The question here is which of 8 crystals that contain gallium has a band gap of 6.033 eV, within 0.200 eV. We calculate the band gap one candidate at a time, with HSE06 in VASP. The geometries going into these calculations come from a prior relaxation with PBEsol. The table below lists the mean atomic mass of each candidate, which is already known.

```
candidate   structure  mean atomic mass (u)
Cs2GaAgF6       Fm-3m                    56
Ga2InSb2As       P3m1                    95
AlGaInN3         P3m1                    42
Sc2GaInS6       P-6m2                    47
AlGaTlSb3        P3m1                   111
Al3GaB2N6          P1                    21
Sr2VGaO6        Fm-3m                    39
Ga4InAs5          I-4                    77
```

The search draws on a trend seen in earlier results for crystals that contain gallium: a higher mean atomic mass mostly comes with a smaller band gap.

For Ga4InAs5, the first candidate, we get 1.072 eV.

Since we fell short, the next choice is Al3GaB2N6, with a lower mean atomic mass of 21 u. Its result is 5.928 eV.

That matches 6.033 eV within the tolerance, so this crystal is the one, found after two runs.